## Finding the strain along [111] under uniaxial stress for a set volume per atom in Ni3S4 (Fd-3m)

The search varies the strain along [111] under uniaxial stress until the volume per atom of Ni3S4 (Fd-3m) matches 14.99 Å³ within 0.02 Å³, using PET-OMat-S in UPET. Only the settings -1.5, 0, +1.5 and +3 % are available for this search.

The search begins at +3 %, which yields 15.13 Å³. The value so far is too high. Since stretching a crystal usually gives it more volume, the search moves to +1.5 %, which gives 15.04 Å³. The last two runs, joined by a straight line, point to about +0.7 %. The search takes 0 %, the nearest available, and obtains 14.96 Å³. No available setting meets the target of 14.99 Å³. It lies between the results for the neighbouring settings 0 % and +1.5 %, neither of which comes close enough. The nearer one, 0 %, gives 14.96 Å³, and linear interpolation places the target near +0.6 %.